### Searching films that contain potassium for a given electron affinity

Here the aim is to find, among 11 films that contain potassium, one with an electron affinity of 1.25 eV, within 0.10 eV. The calculations use PBE in GPAW and cover one candidate at a time. For each candidate, the band gap is already known from earlier calculations. The following table gives these values.

| candidate | crystal structure | film | band gap (eV) |
|---|---|---|---|
| K2SiPbTe4(010) | C2/m | 8.4 Å | 1.2 |
| K4BeAsP(11-20) | R3m | 8.5 Å | 0.2 |
| KBrO3(11-20) | R3m | 12.1 Å | 4.2 |
| KNaTe(001) | Pnma | 9.4 Å | 1.8 |
| Rb2KCrF6(110) | Fm-3m | 12.7 Å | 2.0 |
| K2PdCl6(111) | Fm-3m | 5.7 Å | 1.5 |
| KLaTi2O6(100) | I-42m | 5.5 Å | 3.0 |
| KAg3Se2(100) | C2/m | 7.5 Å | 0.4 |
| KAlMo2O8(10-10) | P-3m1 | 4.9 Å | 0.5 |
| KCl(110) | CsCl type | 16.3 Å | 4.3 |
| KSbSe2(001) | P2/c | 6.3 Å | 1.1 |

Earlier results for films that contain potassium show that those with a larger band gap mostly have a smaller electron affinity. This guides the choice.

The search starts with Rb2KCrF6(110). It gives 1.97 eV. The result is too high. The next candidate is KLaTi2O6(100), with a larger band gap of 3.0 eV. It gives 1.93 eV. The value is too high. So the search moves to a larger band gap. The next candidate is KBrO3(11-20) (4.2 eV), which gives 2.37 eV. The result for KBrO3(11-20) moved away from the target. This goes against the rule of thumb. So the band gap is not all that counts. The search goes on. To lower the result, KCl(110) is chosen, whose band gap is larger (4.3 eV). Its value is 1.31 eV. This is the crystal that was looked for. The search ends here.